## TaN (WC type): finding the share of Ta replaced by V that gives a chosen transverse speed of sound

Which share of Ta replaced by V brings the transverse speed of sound of TaN (WC type) to 3.833 km/s, within 0.100 km/s? Calculations with PET-MAD-S 1.6, carried out in UPET 0.3.1, settle this. Runs are possible at 0, 33.3, 66.7 and 100 % and at no other setting.

The search starts at 66.7 %, where the value is 5.049 km/s.
This is too high. One run does not show which way to go, so a second run follows at 0 %. It gives 3.827 km/s.
This lies within the tolerance. The search ends here.